The question taken up next concerns NbSi2 (I4/mmm): which thickness of a film with (001) faces gives it a mean nearest-neighbour distance of 2.4877 Å, to within 0.0050 Å? It is settled by calculations with PBEsol in Quantum ESPRESSO 7.5. Calculations are available at 4.1, 8.2, 12.3 and 16.4 Å and at no other settings.

We begin at 12.3 Å, where the calculation yields 2.5668 Å. Too high as it stands, the result leaves open which direction to take, so a second calculation follows at 8.2 Å. It yields 2.5308 Å. Still short of the target after a step in the correct direction, the search continues at 4.1 Å, which gives 2.4857 Å. Here the result agrees with the target of 2.4877 Å to within the tolerance, and the search closes after three runs.